The question is which of 10 crystals of three elements has a Fermi velocity of 6.4 ×10⁵ m/s, within 0.2 ×10⁵ m/s. The Fermi velocity is calculated for one candidate at a time with WC in SIESTA 5.4.2. The following table lists the previously calculated mean nearest-neighbour distance of each candidate.

| candidate | structure | mean nearest-neighbour distance (Å) |
|---|---|---|
| NiCuO2 | R-3m | 1.85 |
| TaNbMo2 | P2/m | 2.75 |
| MnFePt2 | I-4m2 | 2.64 |
| InCuAg2 | P3m1 | 2.76 |
| InAgO | P4/mmm | 2.29 |
| TiNiSi2 | P4/mmm | 2.58 |
| SrFeO2 | P4/mmm | 2.10 |
| LiMg2Pd | Heusler | 2.79 |
| Ta2CuAu | Pmmm | 2.75 |
| Cd2TeSe | P4/mmm | 2.92 |

Among crystals of three elements, mean nearest-neighbour distance and Fermi velocity mostly rise together according to earlier results. This trend was used to pick the next candidate. A first calculation for MnFePt2 yields 3.3 ×10⁵ m/s. The value is too low. A candidate with a larger mean nearest-neighbour distance, LiMg2Pd at 2.79 Å, was calculated next and yields 8.4 ×10⁵ m/s. To bring the result down, TaNbMo2 was tried, having a smaller mean nearest-neighbour distance of 2.75 Å. It gives 6.3 ×10⁵ m/s. The search therefore stops here, since this is the crystal that was sought.